Searching among crystals that contain nitrogen for a given minimum direct gap

Which of 13 crystals that contain nitrogen has a minimum direct gap of 3.059 eV, within 0.200 eV? To find out, the minimum direct gap is calculated with r2SCAN+rVV10 in VASP for one candidate at a time. For the structures themselves, a prior relaxation with LDA was used.

The following table gives the mean atomic mass, known already, for all candidates.

```
candidate	mean atomic mass (u)
Sc7AlN8 (Cmmm)	28.4
Y3AlGaIn3N8 (Cm)	51.2
AlN (NiAs type)	20.5
AlN (wurtzite)	20.5
AlN (Pa-3)	20.5
CuPN2 (I-42d)	30.6
Si2GeN4 (Pm)	26.4
AlN (zinc blende)	20.5
Ga3AlN4 (Cm)	36.5
KNO3 (Pnma)	20.2
Si2N2O (Cmc2_1)	20.0
MgGeN2 (Pna2_1)	31.2
Sc7InN8 (Cmmm)	33.8
```

For crystals that contain nitrogen, earlier results link a higher mean atomic mass to a smaller minimum direct gap in most cases. The choice of the next candidate follows this rule.

The search starts with AlN (NiAs type). Its minimum direct gap is 6.149 eV.

Above the target as it is, this result calls for a crystal with a higher mean atomic mass. The choice falls on Ga3AlN4, with 36.5 u, which gives 3.023 eV.

With this result inside the tolerance, the search among the crystals stops here.